# Search across crystals that contain hafnium for a given volume per atom

The aim is to find, among 10 crystals that contain hafnium, one with a volume per atom of 17.81 Å³ within 0.30 Å³. Candidates are calculated one by one using PBEsol in VASP. The mean atomic mass of each candidate is already known and is listed below.

```
candidate       structure  mean atomic mass (u)
Zr2HfC3             P-3m1                    66
HfVO4            P2_12_12                    49
Hf6O                P-31m                   155
HfTa8AlC6           P-6m2                   108
Hf2Ti2AlN3          P-3m1                    65
Hf2WSiO8            I-4m2                    58
HfNbSi               P3m1                   100
MgHf4Al6Au           C2/m                    91
ScHfV2Al4Sb4         C222                    77
Hf3Si2GeSn2O16       Pmm2                    48
```

Among crystals that contain hafnium, a higher mean atomic mass has mostly gone with a larger volume per atom in earlier results. The search uses this to decide which candidate to try. First, Hf3Si2GeSn2O16 is calculated, giving 10.81 Å³. As the value falls short of the target, a crystal with a higher mean atomic mass is chosen next. This is HfTa8AlC6, at 108 u, and the result is 12.98 Å³. Since the value is too low, Hf6O is tried next because of its higher mean atomic mass of 155 u. Its result is 18.85 Å³. After three runs, the workflow stops without finding a suitable crystal. The rule that guided the search, taken together with the values obtained, places the required mean atomic mass between 108 u and 155 u. No untried candidate lies within that interval. The nearest value came from Hf6O, with 18.85 Å³.